The aim was to find, among 12 crystals that contain lithium, one whose mean nearest-neighbour distance is 2.744 Å to within 0.030 Å. I used SevenNet-l3i5 in SevenNet and calculated one candidate at a time.

For all candidates, the mean atomic mass was known beforehand. It is listed here.

| candidate | structure | mean atomic mass (u) |
|---|---|---|
| NaLiO2 | P6_3/mmc | 15.5 |
| Sr2LiAuO4 | P4/mmm | 55.4 |
| LiScTaS4 | P2/m | 51.6 |
| Li12AgHg3 | Pm-3m | 49.6 |
| K8LiAlP4 | C2/m | 33.6 |
| LiAl2Hg2 | P4/nmm | 92.4 |
| Li2PdSb | F-43m | 60.5 |
| LiGaS2 | P3m1 | 35.2 |
| Li4In2SnPb | R-3m | 72.9 |
| LiCuCl2 | P4/mmm | 35.3 |
| LiInTe2 | I-42d | 94.2 |
| Li2O | antifluorite | 10.0 |

Among crystals that contain lithium, earlier results show that those with a higher mean atomic mass mostly have a larger mean nearest-neighbour distance. I used this to guide the choice.

For the first candidate, LiScTaS4, the mean nearest-neighbour distance is 2.514 Å. Since the result is too low, the next candidate has a higher mean atomic mass. I chose Li2PdSb (60.5 u), which gives 2.766 Å. This crystal meets the target of 2.744 Å, and I ended the search here.